Adjusting strain along [0001] under uniaxial stress to reach a set electronic permittivity for AlAgO2 (P6_3/mmc)

For AlAgO2 (P6_3/mmc), the strain along [0001] under uniaxial stress that gives an electronic permittivity of 5.997, within 0.009, is sought here with PBEsol in VASP 6.6.1. The accessible settings are limited to 0, +1, +2 and +3 %, and no intermediate values can be run.

At 0 %, the first run gives 5.947. With the first run at the end of the available range and its result too low, all remaining candidates lie on one side. +1 % is tried next and gives 5.991. That result lies within the tolerance, so the search stops here after two runs.